For Ca2N (R-3m), the question is which pressure gives a mean nearest-neighbour distance of 2.386 Å, with a tolerance of 0.002 Å. The runs use PBEsol in the unnamed code. Calculations are available only at 0, 1, 2 and 3 GPa.

The first run, at 0 GPa, gives 2.401 Å. So far the value is too high. It is known that pressure usually brings the atoms closer together, and this points to 1 GPa as the next setting. The calculation there gives 2.390 Å. The direction was right, but the step was too short. A run at 2 GPa, further along, gives 2.379 Å. The settings 1 GPa and 2 GPa are neighbours, and the target of 2.386 Å lies between their results, yet neither result falls within the tolerance. The closer of the two is 1 GPa, with 2.390 Å. A straight line between the two results would reach the target at about 1.4 GPa.